In this example we ask at which thickness of a film with (11-20) faces the surface energy of SnPbSe2 (R-3m) reaches 0.170 J/m², within 0.004 J/m². We answer the question with calculations using r2SCAN in the unnamed code. The available settings are limited to 4.3, 8.7, 13 and 17.3 Å, and the answer must be sought among these.

To begin with, we try 17.3 Å, and the result is 0.254 J/m². Since the first run sat at the edge of the available settings and its value was too high, the remaining settings all lie on one side. Of these, 8.7 Å is tried next and gives 0.218 J/m².

The change went the right way but fell short. A further step, to 4.3 Å, yields 0.171 J/m². The value agrees with the target of 0.170 J/m² within the tolerance, which concludes the search after three runs.